Among 15 crystals of three elements, one is sought whose volume per atom equals 11.67 Å³ within 0.60 Å³. The candidates are calculated one after the other with PBE in VASP.

For each candidate, the already known mean atomic mass is listed below.

| candidate | structure | mean atomic mass (u) |
|---|---|---|
| Mg2Ni8P | P4/mmm | 49.9 |
| Nd22MnOs7 | Fm-3m | 152.0 |
| Hf3N2O3 | Cmcm | 76.4 |
| Al3Pd4Ge | R3 | 72.4 |
| Mn2Pd3Sn | P-3m1 | 91.3 |
| Co2NiC | I-42m | 47.1 |
| Fe2CoPd | Pmmm | 69.3 |
| In2AsN | R3m | 79.6 |
| AlInO3 | Cm | 38.0 |
| Er2InNi2 | P4/mbm | 113.3 |
| Er3FeSi3 | C2/m | 91.7 |
| Zn2Al3Fe | R-3c | 44.6 |
| Sc2AlSb3 | P-6m2 | 80.4 |
| Sn6Se5S | P2/m | 94.9 |
| Al6AsP5 | Pmm2 | 32.6 |

Among crystals of three elements, a higher mean atomic mass has in earlier results mostly gone with a larger volume per atom, and the search is guided accordingly. For Fe2CoPd, the first candidate, the calculation gives 12.71 Å³. As the value exceeds the target, the next candidate should have a lower mean atomic mass. This is Mg2Ni8P, at 49.9 u, which gives 11.98 Å³. This crystal is therefore the one sought, and the search ends.